Question: at which biaxial strain in the (0001) plane does the band gap of BN (wurtzite) reach 5.42 eV, within 0.01 eV? Answered by calculations with PBE+D3(BJ) in CP2K 2026.2. Only the settings 0, +1, +2 and +3 % are available for calculation.

First result, at 0 %, is 5.23 eV. The starting setting was at one end of the range, and it fell short. Hence only settings on the opposite side are left, and +2 % is tried next, giving 5.37 eV. Estimate (straight line, last two runs): +2.7 %. Available setting closest to it: +3 %, with 5.42 eV. This is close enough to the target, and the search ends here after three runs.